Using UPET 0.3.1 at the PET-OMAD-S level, we searched for the pressure giving PbSe (rock salt) a Debye temperature of 175.65 K, within 0.70 K. Only 0, 2, 4, 6 and 8 GPa can be used as settings for the runs.

We started at 4 GPa, which gives 184.47 K. Too high, but a single run gives no direction, so we added a run at 6 GPa. It gives 188.09 K. The last two points, joined by a straight line, meet the target at about -0.9 GPa. We used 0 GPa, the nearest setting, which gives 175.37 K. That meets the tolerance, and the search finishes after three runs.

For reference, the table below gives every run in the order it was made.

```
pressure (GPa),elastic Debye temperature (K)
4,184.47
6,188.09
0,175.37
```